I tried to identify which of 9 crystals of space group P4_2/mmc has a mean nearest-neighbour distance matching 2.27 Å within 0.02 Å. For this I ran PBE calculations in VASP 6.6.1, one candidate at a time.

Before calculating anything, I listed the known mean atomic mass of every candidate.

```
candidate   mean atomic mass (u)
NiS                        45.38
CuO                        39.77
RbKSeBr6                   75.88
BaNaZrBiO6                 55.65
CuSe                       71.26
BaTiSnPbO6                 60.71
NiCu2O3                    38.96
LiZnN                      28.78
CuS                        47.80
```

For crystals of space group P4_2/mmc, earlier results suggest that the mean nearest-neighbour distance is mostly larger when the mean atomic mass is higher. I used this rule to pick candidates.

I started with RbKSeBr6, which gave 2.87 Å.

Since the result was above the target, I moved to a lower mean atomic mass and tried CuO (39.77 u), which gave 1.96 Å.

I drew a straight line through my last two results, which reaches the target at a mean atomic mass of roughly 52.07 u. I therefore chose BaNaZrBiO6, whose mean atomic mass is 55.65 u, and got 2.27 Å.

So this is the crystal I was searching for, and I stopped at this point.